For Bi2I5Br (single layer), which share of I replaced by Cl gives a band gap of 2.868 eV, to within 0.040 eV? Calculations with MS2, run in VASP 6.6.1, will tell us. Before these calculations, all structures were relaxed using PBEsol. Calculations can only be run at the following settings: 0, 40, 60, 80 and 100 %.

Starting at 60 %, we obtain 3.092 eV. The result is above the target. To find which way to go, we make a second run at 80 %, which gives 3.312 eV. From a straight line through the two most recent points, the target lies near 40 %. At 40 %, the nearest available setting, the result is 2.996 eV. That moved the value the right way, though not far enough. Going further, to 0 %, gives 2.843 eV. That is within the tolerance, so the search finishes after four runs. An interpolation between the runs suggests that the value would be exactly 2.868 eV at roughly 6.5 %.